The question addressed is at which share of Sn replaced by Pb the Poisson's ratio of SnTe (rock salt) comes to 0.226, within 0.001. It is answered with PBE calculations in CP2K. Calculations can be carried out at 0, 25, 50, 75 and 100 % and at no other settings.

The first run, at 75 %, gives 0.235.

A second run at 25 % is needed, because the first value is too high and one run gives no direction. It yields 0.226.

This is within the tolerance, and the search ends after two runs.